To find the biaxial strain in the (001) plane that gives Ta4C5 (I4/m) a mean nearest-neighbour distance of 2.149 Å within 0.003 Å, I ran a series of PBE calculations with VASP 6.6.1. Only a fixed set of settings could be run, namely -2, -1, 0, +1 and +2 %.

The first run, at 0 %, gave 2.164 Å. The last result was too high, and because stretching a crystal usually moves its atoms apart, the following run used -2 %. It returned 2.132 Å. A straight line through the last two runs reaches the target at about -0.9 %. The nearest available setting is -1 %, and it gave 2.148 Å. The result meets the target of 2.149 Å within the tolerance, which ended the search after three runs.